Crystals of three elements screened for a target maximum zone-centre phonon frequency without LO shift

The question addressed here is which of 12 crystals of three elements reaches a maximum zone-centre phonon frequency without LO shift of 671.5 cm⁻¹, with a tolerance of 30.0 cm⁻¹. It is answered by calculating the maximum zone-centre phonon frequency without LO shift with PBEsol in VASP, candidate by candidate. The bulk modulus of each candidate is known from earlier calculations and is listed below.

\begin{tabular}{lrr}
\hline
candidate & structure & bulk modulus (GPa) \\
\hline
Al2SbAs & Pmm2 & 61.40 \\
CaPb2Sb2 & P-3m1 & 37.90 \\
RbAlO2 & Fd-3m & 96.13 \\
ZrTa2C3 & I4/mmm & 306.45 \\
ZrRhAs & half-Heusler & 163.66 \\
RuSbAs & Pmn2\_1 & 148.05 \\
Si2GeC & I-42d & 133.17 \\
YTaO4 & P2\_1 & 168.30 \\
Ga3As2P & P3m1 & 73.95 \\
BaMg2Tl & Heusler & 27.00 \\
AgAuSe & Cmcm & 39.64 \\
NaPN2 & I-42d & 133.99 \\
\hline
\end{tabular}

In earlier results for crystals of three elements, those with a higher bulk modulus have, for the most part, a higher maximum zone-centre phonon frequency without LO shift. The selection of candidates takes this into account.

The initial calculation, for Al2SbAs, returns 292.8 cm⁻¹.

This lies below the target. With its higher bulk modulus of 148.05 GPa, RuSbAs is calculated next and gives 287.9 cm⁻¹.

The result for RuSbAs moved away from the target, contrary to the rule of thumb, which shows that the bulk modulus alone does not decide the outcome. The search continues. With the value too low, ZrTa2C3 is chosen next for its higher bulk modulus of 306.45 GPa. The calculation returns 655.1 cm⁻¹.

The deviation from the target is within the tolerance, which identifies this crystal as the one sought.